A crystal with a volume per atom of 17.489 Å³, to within 0.600 Å³, is to be found among 9 crystals of space group P-43m. Each candidate is calculated in turn with RPBE in GPAW.

The mean atomic mass of each candidate is already known and is listed below.

| candidate | mean atomic mass (u) |
|---|---|
| Mg3ZnTe4 | 81.09 |
| Ge3As4 | 73.94 |
| Y3AlN4 | 43.72 |
| Si3As4 | 54.85 |
| Si3Ge5 | 55.93 |
| Li4Zn4As3P | 45.42 |
| Zn4SeS3 | 54.58 |
| Si3Sn5 | 84.73 |
| AlB3N4 | 14.43 |

Earlier results for crystals of space group P-43m show that those with a higher mean atomic mass mostly have a larger volume per atom. This was used to guide the choice of candidates.

1. First, Y3AlN4 is calculated, giving a volume per atom of 16.510 Å³.
2. A crystal with a higher mean atomic mass is required, as the last value is too low. Zn4SeS3, whose mean atomic mass is 54.58 u, yields 21.738 Å³.
3. A straight line through the last two results puts the target at a mean atomic mass of about 45.75 u. Of the remaining candidates, Li4Zn4As3P comes closest (45.42 u), and it gives 17.892 Å³.

The target of 17.489 Å³ is matched within the tolerance by this crystal, and the search was closed after three runs.